Calculations with PET-OMat-S, run in UPET, are used to find the strain along [010] under uniaxial stress that brings the volume per atom of W6Mo (Fmmm) to 16.063 Å³, allowing 0.008 Å³ either way. The choice is limited, as the calculations can be carried out only at -0.75, 0, +0.75 and +1.5 %.

A first calculation at 0 % comes out at 16.116 Å³. Because stretching a crystal usually gives it more volume, a value that is too high points towards -0.75 %. Running that setting yields 16.067 Å³. Close enough to the target of 16.063 Å³, that result ends the search.